At which biaxial strain in the (0001) plane does the strain normal to the plane of IrSn (NiAs type) reach 1.406 %, within 0.100 %? Calculations with r2SCAN in the unnamed code answer this. A run can be set up at -1.6, -0.8, +0.8 and +1.6 %, but not at any other setting.

At -0.8 %, the first value is 0.667 %. So far the result is too low. It is known that a crystal that is stretched in a plane usually gets thinner across it. This points to -1.6 % as the next setting, which gives 1.363 %. This is within tolerance: 1.363 % at -1.6 %. The search stops here, after two runs.